## LiNbO3 (R3c) and the biaxial strain in the (0001) plane needed for a target volume per atom

To find where the volume per atom of LiNbO3 (R3c) comes to 10.933 Å³, within 0.020 Å³, we vary the biaxial strain in the (0001) plane and calculate each setting with MACE-MPA-0 in MACE 0.3.16. We can compute the crystal only at -1.5, -0.75, 0, +0.75 and +1.5 %.

We start at -0.75 % and obtain 11.061 Å³. The current value is too high. It is known that stretching a crystal usually gives it more volume, so the search shifts to -1.5 % and finds 10.939 Å³. The value falls inside the tolerance around the target, which ends the search after two runs.